Among 9 carbon-doped crystals that contain nitrogen, I am looking for one with a substitution energy of 1.824 eV, within 0.100 eV. I calculate the substitution energy one candidate at a time with PBEsol in VASP.

I start from earlier calculations, which give the change in volume per atom for every candidate:

```
candidate  crystal structure                     defect  change in volume (%)
Ga3P2N                  P3m1  C-doped, cell of 24 atoms                 -0.33
WN                   WC type  C-doped, cell of 36 atoms                  0.11
Cu2NF                  P-4m2  C-doped, cell of 32 atoms                 -0.34
GaB2N3                  Imm2  C-doped, cell of 30 atoms                  0.76
YSc2InN4              I4/mmm  C-doped, cell of 32 atoms                  0.61
Si3Sn3N8                 P-6  C-doped, cell of 28 atoms                  1.64
MgSnN2                   R3m  C-doped, cell of 28 atoms                  1.06
InN                 wurtzite  C-doped, cell of 36 atoms                  0.43
Hf3AlN                  Cmcm  C-doped, cell of 30 atoms                  0.67
```

I used a trend from earlier results for carbon-doped crystals that contain nitrogen. Those with a larger change in volume per atom mostly also have a higher substitution energy.

1. First I calculated C-doped YSc2InN4, and the substitution energy is 3.655 eV.
2. The value is above the target. I therefore chose C-doped Cu2NF, with its smaller change in volume per atom of -0.34 %, and got 1.398 eV.
3. A straight line through the last two results puts the target at a change in volume per atom of about -0.16 %. Of the remaining candidates, C-doped Ga3P2N comes nearest (-0.33 %), and it gives 1.777 eV.

This crystal is the one that matches the target of 1.824 eV, so the search is complete.